For ScAlInN3 (P3m1), the aim is a minimum direct gap of 2.67 eV, within 0.01 eV, and the quantity to be varied is the strain along [0001] under uniaxial stress. The calculations were carried out at the r2SCAN level in GPAW. Structural relaxation had been carried out in advance with PBEsol. Calculations are, however, available only at 0, +1, +2 and +3 %, so the answer must be drawn from these settings alone.

A first calculation at 0 % produces 2.74 eV. +1 % is taken next, because the first run, made at the outermost setting, returned a value that was too high and so left only one direction open. The value at +1 % is 2.67 eV. As this is within the tolerance of the target, the search is complete, having required two runs in all.